**A crystal with a target transverse speed of sound among crystals of three elements**

The aim is to find which of 14 crystals of three elements has a transverse speed of sound of 4.43 km/s, within 0.10 km/s. The transverse speed of sound is calculated for one candidate at a time, with PET-MAD-S 1.6 in UPET.

The table below gives the known mean atomic mass for every candidate.

| candidate | structure | mean atomic mass (u) |
|---|---|---|
| Zr3CN2 | I4/mmm | 52 |
| ZrTi2N3 | P2/m | 38 |
| GaIn6As7 | R3m | 92 |
| BaCd2As2 | P-3m1 | 102 |
| TaRuP2 | Pmm2 | 86 |
| CuAuSn | R-3m | 126 |
| AgIr2W | P4/mmm | 169 |
| TaNbO4 | Pmn2_1 | 56 |
| K2SnI6 | Fm-3m | 106 |
| ScZn3B | Pm-3m | 50 |
| Zn3Te2Se | I-4m2 | 88 |
| Si3Ge2C | Cmc2_1 | 40 |
| Ga3InSb4 | Pm | 101 |
| Hf3NbN4 | C2/c | 86 |

Within crystals of three elements, earlier results show a trend. Those whose mean atomic mass is higher mostly have a transverse speed of sound that is lower. This trend guides which candidate is taken next. The search starts with AgIr2W, which gives 2.19 km/s. Since the result is too low, K2SnI6 is chosen next for its lower mean atomic mass of 106 u. It yields 1.08 km/s. The result for K2SnI6 runs against the expected trend. Thus the mean atomic mass is not the only factor. A result that is too low calls for a lower mean atomic mass. The candidate ZrTi2N3 has 38 u. It yields 4.91 km/s. A straight line through the last two results puts the target at a mean atomic mass of about 47 u. Of the crystals left, ScZn3B comes nearest (50 u) and gives 1.12 km/s. A straight line through the last two points indicates a mean atomic mass of about 40 u, and Si3Ge2C, whose mean atomic mass of 40 u is the nearest among the rest, returns 4.37 km/s. The result meets the target of 4.43 km/s within the tolerance. This crystal is the one sought, and the search ends after five runs.